Worked example: finding the share of O replaced by N at which YTaO4 (P2/c) reaches a chosen gap between filled and empty levels

In this exercise we ask at which share of O replaced by N the gap between filled and empty levels of YTaO4 (P2/c) reaches 3.88 eV, within 0.20 eV. We answer it with LDA calculations in SIESTA 5.4.2. All crystal structures were first relaxed with PBE, and the calculations were then done on those structures. Keep in mind that results can be obtained for 0, 3.12, 6.25 and 12.5 % only, so those are the settings we can check.

The first run, at 12.5 %, gives 0.25 eV.

We began at one end of the range and got a value below the target. The search can only continue in one direction now. Trying 3.12 % gives 0.47 eV.

The direction was right, so we continue further, to 0 %. The result is 3.89 eV.

This is within the tolerance, so the search ends here.